For AlBN2 (R3m), the biaxial strain in the (0001) plane is sought at which the minimum direct gap equals 3.77 eV to within 0.01 eV. Each run uses PBEsol in VASP. The available settings are limited to -1.6, -0.8, 0, +0.8 and +1.6 %.

At -1.6 %, the first run yields 3.72 eV.

Settings on only one side remain after the first run, at an extreme setting, returned a value that is too low. Running 0 % next gives 3.81 eV.

A linear estimate from the last two runs places the target near -0.71 %. The closest setting that can be run is -0.8 %, and it gives 3.77 eV.

The result lies within the tolerance, so the search stops here.

Below, the runs described in this section are listed in the order of execution.

| strain (%) | minimum direct gap (eV) |
|---|---|
| -1.6 | 3.72 |
| 0 | 3.81 |
| -0.8 | 3.77 |